# Tuning of the Debye temperature of BeTe (zinc blende) by share of Te replaced by Se

Sought is the share of Te replaced by Se at which BeTe (zinc blende) has a Debye temperature of 329 K, within 6 K. Calculations with PBEsol in VASP 6.6.1 are used. Runs are restricted to 0, 25, 50, 75 and 100 %, and no other settings can be used.

The calculation at 75 % yields 412 K. Too high. A second run at 50 % is needed to establish the direction and gives 380 K. Linear estimation from the last two runs gives about 10 %. The run is made at 0 %, the closest available, with the result 331 K. The target of 329 K is thus met within the tolerance, and the search is concluded after three runs.